The question is which thickness of a film with (10-10) faces gives ZnS (wurtzite) a band gap of 2.372 eV, to within 0.008 eV. I answered it with PBEsol calculations in VASP. Runs are only available at 6.6, 9.8, 13.1 and 16.4 Å.

A first run at 16.4 Å gives 2.217 eV. 9.8 Å comes next, because the first run sat at the limit of the settings and fell short, leaving only one side. It gives 2.286 eV. That moved the right way but too little. At 6.6 Å I get 2.377 eV. This is within the tolerance, and the search is done.